For W4Se3S5 (Pm), which biaxial strain in the (001) plane gives a density of 8.34 g/cm³, within 0.02 g/cm³? We answer this with calculations in UPET, using PET-OMat-S+D3(BJ). The choice of settings is limited to 0, +1, +2 and +3 %, and no further values can be calculated.

A first calculation at 0 % yields 8.46 g/cm³. The current value is too high. It is known that stretching a crystal usually lowers its density, so the appropriate next step is +2 %, for which the value is 8.21 g/cm³.

The last two points, joined by a straight line, reach the target at about +1.0 %. The closest available setting, +1 %, gives 8.33 g/cm³. The result falls within the tolerance, so no further runs are needed. In all, three runs were made.